# Silver-doped crystals: selection of a candidate by change in volume per atom

The question addressed is which of 12 silver-doped crystals reaches a change in volume per atom of −1.55 %, within 0.07 %. The change in volume per atom is obtained candidate by candidate from PBEsol calculations in VASP 6.6.1.

Earlier calculations provide the distance to the site's neighbours for every candidate, as given in the following table.

\begin{tabular}{lrrr}
\hline
candidate & crystal structure & defect & mean distance to neighbours (Å) \\
\hline
LiRh2As & Heusler & Ag-doped, cell of 32 atoms & 2.5764 \\
ZnAl & WC type & Ag-doped, cell of 36 atoms & 2.8066 \\
Al4Co2CuIr & R-3m & Ag-doped, cell of 32 atoms & 2.5899 \\
Pd2Si & P-62m & Ag-doped, cell of 27 atoms & 2.5261 \\
MgZnO2 & P3m1 & Ag-doped, +3\% biaxial strain in the (0001) plane, cell of 36 atoms & 2.1981 \\
LiBi & P4/mmm & Ag-doped, cell of 32 atoms & 3.1077 \\
Ga2CdGeN4 & I-4 & Ag-doped, +1.5\% biaxial strain in the (001) plane, cell of 32 atoms & 2.2189 \\
Au & fcc & Ag-doped, cell of 27 atoms & 2.8767 \\
Mg3Zn5Te8 & Pmm2 & Ag-doped, cell of 32 atoms & 2.7133 \\
Ti2CoAuGe2 & Pmn2\_1 & Ag-doped, cell of 24 atoms & 2.7712 \\
PtIr & R-3m & Ag-doped, cell of 32 atoms & 2.7575 \\
TiSiO4 & P321 & Ag-doped, cell of 36 atoms & 2.0164 \\
\hline
\end{tabular}

Among silver-doped crystals, a larger distance to the site's neighbours has in earlier results mostly gone with a smaller change in volume per atom, and the selection is guided accordingly. Starting with Ag-doped ZnAl, one obtains a change in volume per atom of −0.12 %. The value is above the target. A larger distance to the site's neighbours is therefore sought, and Ag-doped LiBi (3.1077 Å) is calculated next, giving −1.57 %. It is thus the crystal that was sought, and the search ends here.